## Target effective hole mass: a search over crystals of four elements

The aim is to find, among 12 crystals of four elements, one with an effective hole mass of 1.4 mₑ (tolerance 0.1 mₑ). Each candidate is calculated in turn with r2SCAN in GPAW.

Each candidate's band gap, from earlier calculations:

```json
[
  {"candidate": "BeCd2SeS2", "structure": "P3m1", "band gap (eV)": 1.417},
  {"candidate": "YInCd2O5", "structure": "P6_3/mmc", "band gap (eV)": 1.428},
  {"candidate": "Zn6WMoN8", "structure": "Pm", "band gap (eV)": 2.480},
  {"candidate": "LuY3Al2O9", "structure": "P31m", "band gap (eV)": 4.714},
  {"candidate": "Ba3HfTi2O9", "structure": "P-3m1", "band gap (eV)": 2.562},
  {"candidate": "Mg2Cd2HgSe5", "structure": "C2", "band gap (eV)": 1.499},
  {"candidate": "KLaHf2O6", "structure": "Amm2", "band gap (eV)": 4.090},
  {"candidate": "AlGa3Cd2Se8", "structure": "C2", "band gap (eV)": 2.058},
  {"candidate": "ZrHf3Sn4S16", "structure": "P2/m", "band gap (eV)": 0.724},
  {"candidate": "Al2Ga2InSb5", "structure": "Cm", "band gap (eV)": 0.857},
  {"candidate": "Zn3CdTe2Se2", "structure": "P3m1", "band gap (eV)": 0.449},
  {"candidate": "Al4In2WO12", "structure": "P1", "band gap (eV)": 3.232}
]
```

The choice is guided by earlier results for crystals of four elements: where the band gap is larger, the effective hole mass is mostly larger.

The first candidate is Al2Ga2InSb5, with an effective hole mass of 0.1 mₑ.

Since the value is too low, we pick KLaHf2O6 with its larger band gap (4.090 eV) and obtain 1.4 mₑ.

The target, 1.4 mₑ, is met within tolerance, so the search ends with this crystal after two runs.